# Search over biaxial strain in the (0001) plane for a target volume per atom in SiGePb2N4 (P3m1)

This search looks for the biaxial strain in the (0001) plane that brings the volume per atom of SiGePb2N4 (P3m1) to 15.5 Å³ within 0.1 Å³. All runs use PBE+D3(BJ) in the unnamed plane-wave code. Runs are possible at -1, 0, +1 and +2 % only, so the answer has to be one of these settings.

With the setting at 0 %, the first result is 15.8 Å³. The value so far is too high. Since stretching a crystal usually gives it more volume, the next setting is -1 %, which gives 15.5 Å³. The run at -1 % gives 15.5 Å³, which meets the target of 15.5 Å³, after two runs in all.